One candidate at a time, PBEsol calculations in GPAW give the effective hole mass of 12 crystals that contain caesium, until one reaches 1.2 mₑ within 0.1 mₑ. A relaxation with PBE preceded these calculations and fixed the structures.

The table lists the band gap of every candidate, taken from earlier calculations.

| candidate | band gap (eV) |
|---|---|
| Cs2SnPbCl6 (P4/mmm) | 1.32 |
| CsSnI3 (P4/mbm) | 0.56 |
| CsGeI3 (P4/mbm) | 0.59 |
| CsInI2 (P-3m1) | 2.24 |
| CsAu3AsCl (P3m1) | 0.56 |
| CsAg3O2 (P-3m1) | 1.35 |
| CsMgCl3 (P6_3/mmc) | 4.95 |
| Cs2SnPbI6 (P4/mmm) | 0.79 |
| CsKBr2 (R-3m) | 4.10 |
| Cs2YAgCl6 (Fm-3m) | 3.54 |
| CsPbI3 (P4/mbm) | 1.47 |
| CsAu3PCl (P3m1) | 0.54 |

Among crystals that contain caesium, a larger band gap has mostly gone with a larger effective hole mass in earlier results, and the search uses this.

For CsAu3AsCl, calculated first, the result is 0.3 mₑ. To raise the result, we choose CsInI2, whose band gap of 2.24 eV is larger. The calculation gives 1.2 mₑ. The search stops here, since this crystal meets the requirement. It took two runs.